## Search among crystals that contain scandium for a wanted Young's modulus

The question was which of 11 crystals that contain scandium would give a Young's modulus of 223.9 GPa, with a tolerance of 10.0 GPa. Candidates were calculated one after the other with PET-OMat-S in UPET.

Before the search began, we collected the formation energy of each candidate from earlier calculations, as shown in the table.

| candidate | structure | formation energy (eV/atom) |
|---|---|---|
| YScAlN3 | Cm | −1.5028 |
| ScGaInN3 | C2/m | −0.5161 |
| Sc2AlInN4 | R-3m | −1.1442 |
| ScHfIr4 | F-43m | −0.7104 |
| Li2Sc2Sn | P4/mbm | −0.1950 |
| ScTaSbP | P-6m2 | −0.7465 |
| Sc2Al3InN6 | Cm | −1.1208 |
| Sc2Te2Se | P-6m2 | −1.2024 |
| YScIn2N4 | Pmm2 | −0.7827 |
| Y2Sc3AlN6 | Pmmm | −1.6214 |
| YScAl3N5 | Cm | −1.3451 |

We used a trend seen in earlier results for crystals that contain scandium: a higher formation energy mostly went with a lower Young's modulus.

Y2Sc3AlN6 was taken first, and its Young's modulus came out at 298.9 GPa. Since the value was too high, the next candidate had a higher formation energy. This was YScAl3N5, with a formation energy of −1.3451 eV/atom, and it gave 289.0 GPa. That was too high, so a crystal with a higher formation energy came next: Sc2Al3InN6, whose formation energy was −1.1208 eV/atom. It gave 294.9 GPa. Sc2Al3InN6 did not follow the rule of thumb, and its result ended further from the target. The formation energy therefore did not fully decide the outcome, and we carried on. With the result too high, we chose YScIn2N4, whose formation energy of −0.7827 eV/atom was higher. Its calculation gave 219.5 GPa. With this result close enough to 223.9 GPa, the search among the crystals was complete.